Goal: a formation energy of -0.207 eV/atom ± 0.030 eV/atom among 16 crystals that contain sulfur. Candidates are calculated one by one (LDA, CP2K). From earlier calculations, the candidates have the following mean nearest-neighbour distances.

| candidate | mean nearest-neighbour distance (Å) |
|---|---|
| ZrSnS4 (C2/m) | 2.53 |
| AlGaAg2S4 (I-4) | 2.31 |
| Cd2SeS (I2_12_12_1) | 2.54 |
| Cd2TeS (Cm) | 2.58 |
| GaSbTe2S (R3m) | 2.78 |
| TlNi2S2 (I4/mmm) | 2.40 |
| CdSn2PbS4 (C2/m) | 2.76 |
| Zn4Te2SeS (P-42m) | 2.42 |
| TiMoTe3S (P3m1) | 2.61 |
| ZnS (zinc blende) | 2.30 |
| In2TeSeS (R3m) | 2.70 |
| Ga3InSe2S2 (P3m1) | 2.43 |
| Hg4Se3S (Cm) | 2.58 |
| MgCu2SiSe2S2 (Fmm2) | 2.25 |
| Ge2SnS3 (P3m1) | 2.60 |
| Sb2S3 (Pnma) | 2.54 |

Among crystals that contain sulfur, a larger mean nearest-neighbour distance has mostly gone with a higher formation energy in earlier results, and the choice follows this. For TiMoTe3S, tried first, the formation energy comes out at -0.624 eV/atom. The result is too low. GaSbTe2S, with the larger mean nearest-neighbour distance of 2.78 Å, follows and gives -0.233 eV/atom. This matches -0.207 eV/atom within the tolerance, so this crystal is the one looked for.